# Choice of pressure for a set lattice parameter c of Al2SbP (R3m)

Which pressure gives Al2SbP (R3m) a lattice parameter c of 19.80 Å? The tolerance is 0.03 Å. Runs with r2SCAN in VASP 6.6.1 settle this. Runs are available only at the following settings: 0, 2, 4, 6 and 8 GPa.

Starting at 0 GPa gives a value of 20.27 Å. The result up to now is too high. The relevant fact is that pressure usually shortens the lattice parameters. This points toward 4 GPa. At 4 GPa the value is 19.95 Å. A straight line through the last two runs reaches the target at about 5.9 GPa. The nearest available setting is 6 GPa. It gives 19.81 Å. The result matches the target of 19.80 Å within the tolerance. The search stops after three runs.